Selecting by minimum direct gap from a set of crystals that contain germanium

The task is to find, among 15 crystals that contain germanium, one whose minimum direct gap is 0.55 eV to within 0.10 eV. Each candidate is calculated in turn with optB86b-vdW in VASP. Before these calculations, the structures were relaxed with a different method, PBE.

The following table gives the known mean atomic mass of each candidate.

| candidate | mean atomic mass (u) |
|---|---|
| ZrGeO4 (I-4m2) | 38.0 |
| HfGeO4 (I4_1md) | 52.5 |
| Ge2SiN4 (Cc) | 32.8 |
| SiGe (Pmma) | 50.4 |
| Si5Ge (P3m1) | 35.5 |
| Si2GeN4 (Imma) | 26.4 |
| Hf5GeN8 (Pm) | 76.9 |
| Si5GeSn2 (Pm) | 56.3 |
| HfGeO4 (Cmmm) | 52.5 |
| GeTe4C (Cc) | 99.2 |
| HfZn2GeO6 (R3) | 47.8 |
| Si5Ge3 (Pm) | 44.8 |
| Ge2SnTe3 (P-3m1) | 107.8 |
| Si3GeO8 (P-4) | 23.7 |
| Li2WGeO6 (R-3) | 36.6 |

Earlier calculations on crystals that contain germanium show that the minimum direct gap mostly decreases as the mean atomic mass increases. This rule, which we apply only to crystals that contain germanium, guides the choice. Starting with ZrGeO4, we find a minimum direct gap of 3.15 eV. We are above the target, so we move to Hf5GeN8, with a higher mean atomic mass of 76.9 u. Its result is 1.29 eV. Drawing a straight line through the last two points, we expect the target near a mean atomic mass of 92.4 u. The closest remaining candidate is GeTe4C, at 99.2 u, which yields 0.50 eV. Since this crystal meets the target, the search is finished after three runs.